The strain along [0001] under uniaxial stress required for a chosen transverse strain in WSiGe (P3_212)

We wish to determine the strain along [0001] under uniaxial stress for which WSiGe (P3_212) has a transverse strain of -0.5 %, allowing a tolerance of 0.1 %. Each trial is a calculation with PBEsol, carried out in the unnamed plane-wave code. The search is restricted to the settings at which runs can be performed, namely -1.5, -0.75, +0.75 and +1.5 %.

At +0.75 %, the initial run gives -0.2 %.
We know from physics that a crystal that is stretched in one direction usually shrinks across it. With the present value too high, the appropriate next setting is +1.5 %, and the calculation there gives -0.5 %.
The result is within the tolerance, so the target of -0.5 % is met and no further runs are needed.